Search among mercury-doped crystals for a target substitution energy

This section searches 13 mercury-doped crystals for a substitution energy of 5.29 eV ± 0.04 eV. Calculations use PET-OMAD-S in UPET 0.3.1, one candidate at a time.

The table lists the distance to the site's neighbours of every candidate, taken from earlier calculations.

```
candidate  crystal structure                                                               defect  mean distance to neighbours (Å)
AlNi                    R-3m                                           Hg-doped, cell of 32 atoms                            2.669
In2Au           antifluorite                                           Hg-doped, cell of 24 atoms                            2.877
AlGa2Sb3                P3m1                                           Hg-doped, cell of 36 atoms                            2.756
AlGaSbAs                  Cm                                           Hg-doped, cell of 32 atoms                            2.676
SrGa2Au2                Cmme                                           Hg-doped, cell of 30 atoms                            2.805
GaCuS2                 I-42d                                           Hg-doped, cell of 32 atoms                            2.509
Al2CdSe4            I4_1/amd                                           Hg-doped, cell of 28 atoms                            2.609
InCuSe2                I-42d                                           Hg-doped, cell of 32 atoms                            2.655
GaCu6Sn                P-6m2                                           Hg-doped, cell of 48 atoms                            2.725
LiGeBO4                  I-4  Hg-doped, −1.2% biaxial strain in the (001) plane, cell of 56 atoms                            2.185
AlIn2As3                Imm2                                           Hg-doped, cell of 30 atoms                            2.612
ZnTe                wurtzite                                           Hg-doped, cell of 36 atoms                            2.783
In                       fcc                                           Hg-doped, cell of 27 atoms                            3.288
```

For mercury-doped crystals, earlier results indicate that the substitution energy is mostly lower where the distance to the site's neighbours is larger. Candidates are selected accordingly.

1. For Hg-doped In, the first candidate, the calculation gives 0.00 eV.
2. Below target. A candidate with a smaller distance to the site's neighbours is taken: Hg-doped LiGeBO4, distance to the site's neighbours = 2.185 Å, giving 5.29 eV.

This is the crystal being searched for, and the search ends.